Using PET-OMAD-S in UPET, runs at several settings of the strain along [100] under uniaxial stress are made until the volume per atom of Ge3SnS4 (Pm) lies within 0.009 Å³ of 20.670 Å³. The available settings are limited to -1, -0.5, 0, +0.5 and +1 %.

At 0 %, the first run yields 20.761 Å³.
It is known that stretching a crystal usually gives it more volume. With the value so far too high, the search moves to -0.5 %, which yields 20.713 Å³.
The last two runs, joined by a straight line, point to about -0.95 %. At -1 %, the nearest available setting, the result is 20.667 Å³.
With this result inside the tolerance, the search is complete after three runs.

The table below lists all runs described above, in the order in which they were performed.

| strain (%) | volume per atom (Å³) |
|---|---|
| 0 | 20.761 |
| -0.5 | 20.713 |
| -1 | 20.667 |